The minimum direct gap of crystals with the zinc-blende structure and the search for a specified value

This search examines 9 crystals with the zinc-blende structure for a minimum direct gap of 4.150 eV, with a tolerance of 0.100 eV. Each candidate is calculated individually with MS2, using GPAW.

The candidates and their formation energy, as known from earlier calculations, are given in the table below.

```
candidate  formation energy (eV/atom)
BAs                            −0.122
AlAs                           −0.597
BP                             −0.533
InP                            −0.246
AlSb                           −0.238
CuBr                           −0.160
BN                             −1.297
GaAs                           −0.342
GaP                            −0.410
```

Earlier results for crystals with the zinc-blende structure show that those with a higher formation energy mostly have a smaller minimum direct gap. This guides the choice of candidates. The first calculation, for AlSb, gives 2.294 eV. Since the result is too low, the search moves to a lower formation energy. The candidate BP, whose formation energy is −0.533 eV/atom, gives 4.218 eV. This crystal therefore meets the target of 4.150 eV, and the search concludes after two runs.